**Exercise: screening crystals of space group I-4 by volume per atom**

Calculations with r2SCAN+rVV10 in VASP 6.6.1, one candidate at a time, are used to find which of 11 crystals of space group I-4 has a volume per atom of 23.779 Å³, within 0.200 Å³.

For each candidate, the mean atomic mass is known in advance. It is listed here.

| candidate | mean atomic mass (u) |
|---|---|
| AlPSe4 | 62.3 |
| Ga2HgTe4 | 121.5 |
| Ga2HgS4 | 66.9 |
| Mg2SiGeAs4 | 56.1 |
| AlPS4 | 31.0 |
| ZnCuAgSiSe4 | 72.6 |
| AlGaAu2S4 | 77.4 |
| Ga2HgSe4 | 93.7 |
| AlGaAg2S4 | 55.1 |
| Na2AlGaS4 | 33.9 |
| CuAgHgSiSe4 | 89.5 |

For crystals of space group I-4, earlier results suggest that the volume per atom tends to be larger when the mean atomic mass is higher. We let this guide the search.

For the first candidate, Ga2HgS4, we obtain a volume per atom of 22.385 Å³.

This is too low, so we turn to a crystal with a higher mean atomic mass: AlGaAu2S4, with 77.4 u. It gives 20.706 Å³.

The result for AlGaAu2S4 moved away from the target, against the rule of thumb. So the mean atomic mass is not all that counts, and we continue. Since the value is too low, we look for a higher mean atomic mass. Ga2HgSe4, at 93.7 u, gives 25.598 Å³.

Drawing a straight line through the last two points, we expect the target near a mean atomic mass of 87.6 u. The closest remaining candidate is CuAgHgSiSe4, at 89.5 u, which yields 23.782 Å³.

This is the crystal we were looking for, so the search ends after four runs.